Among 13 films that contain silicon, one with a minimum direct gap of 4.800 eV is wanted, to within 0.200 eV. The minimum direct gap is obtained for each candidate in turn with PBEsol, using VASP. For each candidate, the mean nearest-neighbour distance is already known from previous calculations and is tabulated below.

```
candidate,crystal structure,film,mean nearest-neighbour distance (Å)
HfSiO4(110),I4_1/amd,9.3 Å,1.7175
BSi2As(110),I-42d,3.6 Å,2.0025
Al2Si2O7(001),C2/c,8.8 Å,1.6425
ZnSiSbAs(11-20),–,"8 Å, As at the surface",2.3976
CuSi2N3(110),Cmc2_1,9.5 Å,1.7352
Y3Si2I(11-20),P-3m1,4.1 Å,2.7408
Si3Cl(111),–,"9 Å, H-capped, Cl at the surface",2.2078
MgSiO3(001),C2/m,16.5 Å,1.6995
LiInSi2O6(001),C2/c,10.1 Å,1.6901
CaLi2SiO4(100),I-42m,7.6 Å,1.7888
SrCaSi(001),Pnma,13.5 Å,3.0315
Zn2SiO4(010),Pbam,14.1 Å,1.8397
Cu2SiO4(101),I-42m,3.9 Å,1.6910
```

Previous work on films that contain silicon shows that a larger mean nearest-neighbour distance usually goes with a smaller minimum direct gap. Within films that contain silicon, this serves as a guide when choosing which candidate to calculate.

The first calculation, for Si3Cl(111), yields 1.446 eV. The result is below the target, which points to a crystal with a smaller mean nearest-neighbour distance. Al2Si2O7(001), whose mean nearest-neighbour distance is 1.6425 Å, gives 4.805 eV. This crystal matches the target within the tolerance and is the one sought.